The question here concerns CdSiSbN (P3m1): for what pressure is its volume per atom equal to 21.28 Å³, within 0.02 Å³? I address it with PBE, as implemented in VASP. Calculations are available only at the following settings: 0, 0.5, 1 and 1.5 GPa.

The first run, at 0 GPa, gives 21.76 Å³. It is known that pressure lowers the volume per atom. With the current value too high, this points me towards 1 GPa, where the result is 21.43 Å³. The straight line through the previous two results meets the target near 1.45 GPa. I chose 1.5 GPa as the closest setting and obtained 21.27 Å³. With this result inside the tolerance, no further runs are needed. The search took three runs.